## Choosing among crystals that contain oxygen to match a set band gap

We want to find, among 13 crystals that contain oxygen, one with a band gap of 5.9 eV, give or take 0.2 eV. Candidates are calculated one after another with AM05 in SIESTA.

The mean atomic mass of all candidates is already available, as shown in the following table.

```
candidate                  mean atomic mass (u)
Al2O3 (C2/m)                               20.4
Sc2GaInO6 (R-3)                            37.0
Ga2O3 (R3m)                                37.5
SrCaO2 (R-3m)                              39.9
AgNbO3 (cubic perovskite)                  49.8
SiO2 (P3_221)                              20.0
Mg2SeSO2 (R3m)                             31.9
Sr2TiNbO6 (I4/m)                           41.2
CdCu3O4 (P3m1)                             45.9
HfTiO4 (P2/c)                              48.4
CsLiCrO4 (F-43m)                           36.5
BaHfCuO4 (I4mm)                            63.3
ZrTi3O8 (Amm2)                             30.2
```

The choice is guided by earlier results for crystals that contain oxygen, in which candidates with a higher mean atomic mass mostly have a smaller band gap. The first candidate is ZrTi3O8, and its band gap comes out as 2.9 eV. Too low, then, so we look for a lower mean atomic mass and pick SiO2 (20.0 u). The result is 5.8 eV. The result meets the target of 5.9 eV, so this is the crystal we wanted.